Looking for a target band gap among crystals of four elements

Goal: among 11 crystals of four elements, find one whose band gap is 1.672 eV, allowing 0.200 eV either way. We run r2SCAN0 in VASP for one candidate at a time. We relaxed the structures with r2SCAN first and then ran the calculations on them.

Here are the candidates with their known mean atomic mass:

| candidate | structure | mean atomic mass (u) |
|---|---|---|
| InCuSeS | P-4 | 72.3 |
| LuSc2AlO6 | P-6m2 | 38.8 |
| Ba2HfTiO6 | P4/mmm | 59.7 |
| Na3AgGe2S6 | P1 | 42.9 |
| Ga5Sb2As2P | R3m | 77.3 |
| BaZr2PbO6 | P4mm | 62.3 |
| Al6Sb2AsP3 | P3m1 | 47.8 |
| K2MgNiF6 | P4/mmm | 27.5 |
| CsKTl2O2 | P-1 | 102.1 |
| In6Sb2AsP3 | P3m1 | 91.7 |
| Y6ScGaN8 | P2/m | 47.5 |

Earlier results for crystals of four elements show that those with a higher mean atomic mass mostly have a smaller band gap. We use that to pick the next candidate.

1. First up is In6Sb2AsP3, with a band gap of 0.687 eV.
2. The result is below the target, so we move to a lower mean atomic mass and try Ga5Sb2As2P, at 77.3 u. It gives 1.045 eV.
3. Drawing a straight line through the last two points, the target should be near a mean atomic mass of 52.1 u. We take Al6Sb2AsP3 (47.8 u), the nearest one left, and get 1.750 eV.

The result falls inside the tolerance, so this crystal is the one we were after.